# Setting the mean nearest-neighbour distance of YHfCoNi (Pmc2_1) through the strain along [100] under uniaxial stress

The strain along [100] under uniaxial stress is sought at which the mean nearest-neighbour distance of YHfCoNi (Pmc2_1) reaches 2.6185 Å, within 0.0009 Å. This is answered by calculations with PBE in Quantum ESPRESSO. Available settings: 0, +0.8, +1.6 and +2.4 %. No other settings can be run.

A first run at 0 % gives 2.6132 Å. The present value is too low. The side to search is set by a known relation: stretching a crystal usually moves its atoms apart. Accordingly +1.6 % is used. It yields 2.6241 Å. A straight line through the last two runs reaches the target at about +0.78 %. The nearest available setting is +0.8 %. It gives 2.6187 Å. With this, the tolerance is met after three runs. No further runs are made.